## Looking among crystals of space group Pmm2 for a given maximum zone-centre phonon frequency without LO shift

The target is a maximum zone-centre phonon frequency without LO shift of 862.0 cm⁻¹, within 20.0 cm⁻¹, and the candidates are 9 crystals of space group Pmm2. Calculations with PBEsol in VASP are run for one of them at a time.

Each candidate's mean atomic mass is known in advance. Here they are.

| candidate | mean atomic mass (u) |
|---|---|
| Si2SnC | 46.72 |
| ZrHfTeO3 | 74.22 |
| BaHf2PbO6 | 79.75 |
| SnPbSeS | 109.24 |
| GaInSbP | 84.32 |
| AlBAsN | 31.68 |
| ZrHfSO3 | 58.30 |
| ZrHfSeO3 | 66.11 |
| BaSrZr2O6 | 50.34 |

We are guided by earlier results for crystals of space group Pmm2, in which those with a higher mean atomic mass mostly show a lower maximum zone-centre phonon frequency without LO shift.

1. For ZrHfTeO3, the first candidate, the maximum zone-centre phonon frequency without LO shift is 614.2 cm⁻¹.
2. We are below the target, so we move to a lower mean atomic mass and take BaSrZr2O6 (50.34 u). The result is 752.1 cm⁻¹.
3. The value falls short, so we go to Si2SnC, whose mean atomic mass of 46.72 u is lower. We obtain 742.4 cm⁻¹.
4. Contrary to the rule of thumb, Si2SnC took us further from the target. The mean atomic mass alone does not decide the outcome, and we carry on. We are below the target, so we move to a lower mean atomic mass and take AlBAsN (31.68 u). The result is 871.6 cm⁻¹.

So this is the crystal in question, and no further candidates need to be checked.